Setting the in-plane stress of Co3PdSi4 (R3) by varying the biaxial strain in the (10-10) plane

The aim is the biaxial strain in the (10-10) plane at which Co3PdSi4 (R3) has an in-plane stress of -7.6 GPa, to within 0.7 GPa. Calculations use PET-OMat-S in UPET 0.3.1. Runs are restricted to -2, -1, +1 and +2 %, and the search is confined to these settings.

The search begins at +2 %, with a result of 6.0 GPa. It is known that more stretching needs more tensile stress. Because the current value is too high, the next run used -1 % and obtained -3.5 GPa.

A straight line through the last two runs reaches the target at about -2.3 %. The nearest available setting, -2 %, gives -7.2 GPa. This is within the tolerance. The search is complete after three runs.

The following table gathers these runs in the order in which they were made.

| strain (%) | in-plane stress (GPa) |
|---|---|
| 2 | 6.0 |
| -1 | -3.5 |
| -2 | -7.2 |